Exercise: at which share of B replaced by Al does the mean nearest-neighbour distance of BN (single layer) reach 1.610 Å, within 0.020 Å? We answer this with LDA calculations in VASP. Consider only 0, 25, 50, 75 and 100 %, since runs at any other setting are not possible here.

Start with 0 %. The result is 1.438 Å. The first value is too low, and it was obtained at an end of the range. Only one direction is left. Setting 25 % gives 1.488 Å.

A linear estimate based on the last two runs gives about 86 %. At 75 %, the nearest available setting, the result is 1.610 Å. Since this agrees with the target 1.610 Å within the tolerance, the search stops here.

All runs are tabulated below in the order performed.

| share replaced (%) | mean nearest-neighbour distance (Å) |
|---|---|
| 0 | 1.438 |
| 25 | 1.488 |
| 75 | 1.610 |